**Progress report: searching crystals that contain platinum for a given elastic constant C11**

The question is which of 8 crystals that contain platinum has an elastic constant C11 of 142 GPa, within 6 GPa. I answer it by calculating the candidates one after another with optB88-vdW in SIESTA. I start from earlier calculations, which give the mean nearest-neighbour distance for every candidate:

| candidate | mean nearest-neighbour distance (Å) |
|---|---|
| CoPt3 (Cu3Au type) | 2.75 |
| TiPt3 (Cu3Au type) | 2.79 |
| Pt3Sn (Cu3Au type) | 2.89 |
| Pt3Pb (Cu3Au type) | 2.93 |
| NaPt2 (cubic Laves) | 2.83 |
| PdPtS2 (R3m) | 2.35 |
| TiPt (CsCl type) | 2.75 |
| PtSe2 (CdI2 type) | 2.57 |

Earlier results for crystals that contain platinum show that those with a larger mean nearest-neighbour distance mostly have a higher elastic constant C11, and I used this to guide my choice. I started with PdPtS2. Its elastic constant C11 comes out as 129 GPa. Since the result is too low, I moved to PtSe2, whose mean nearest-neighbour distance is larger at 2.57 Å. The result is 144 GPa. This crystal meets the target of 142 GPa, and I stopped the search here.